Looking for the right electron affinity among films with (010) faces that contain oxygen

Among 11 films with (010) faces that contain oxygen, the aim is one with an electron affinity of 4.1 eV, give or take 0.2 eV. The electron affinity is calculated with PBE in GPAW 26.7.0 for one candidate after another. The table below lists the band gap of each candidate, taken from earlier calculations.

| candidate | crystal structure | film | band gap (eV) |
|---|---|---|---|
| SiO2(010) | Cc | 4.4 Å | 5.36 |
| Cs2CuAgO2(010) | C2/m | 8.9 Å | 0.86 |
| MgTiCu2O4(010) | C2/m | 6.1 Å | 1.56 |
| La2MgTiO6(010) | P2_1/c | 5.7 Å | 3.25 |
| MgZn3O4(010) | Cm | 4.9 Å | 1.87 |
| TiGeO4(010) | Cmmm | 9.8 Å | 0.74 |
| Sr2HfO4(010) | Pbam | 5.2 Å | 2.44 |
| BiSbO4(010) | Cmmm | 7.4 Å | 1.65 |
| MgZnO2(010) | Cm | 6.6 Å | 2.12 |
| Si2SeC2O7(010) | – | 8 Å, Se at the surface | 2.32 |
| Ag2O3(010) | Fdd2 | 13.0 Å | 0.23 |

Among films with (010) faces that contain oxygen, a larger band gap has mostly gone together with a smaller electron affinity in earlier results, and that pattern guides the search.

First up is Si2SeC2O7(010), with a result of 3.3 eV. To bring the value up, a crystal with a smaller band gap is chosen: BiSbO4(010), at 1.65 eV. It gives 4.5 eV. A straight line through the last two results puts the target at a band gap of about 1.87 eV. Of the candidates left, MgZn3O4(010) comes nearest (1.87 eV), and it gives 4.0 eV. This is the crystal the search was looking for, found after three runs.